# Biaxial strain in the (0001) plane as a control parameter for the mean nearest-neighbour distance of Ti2Si3C5 (R3m)

The target is a mean nearest-neighbour distance of 1.920 Å for Ti2Si3C5 (R3m), within 0.002 Å. The corresponding biaxial strain in the (0001) plane is located by a sequence of PBEsol calculations in VASP 6.6.1. Runs can be performed at -2.4, -1.2, 0, +1.2 and +2.4 % and at no other settings.

Starting at -1.2 %, the calculation returns 1.912 Å. The current value is too low. It is known that stretching a crystal usually moves its atoms apart. The search therefore moves to 0 %, which yields 1.921 Å.

The result is within the tolerance, so the search is complete after two runs. The setting at which the value would be exactly 1.920 Å is estimated by interpolation as about -0.13 %.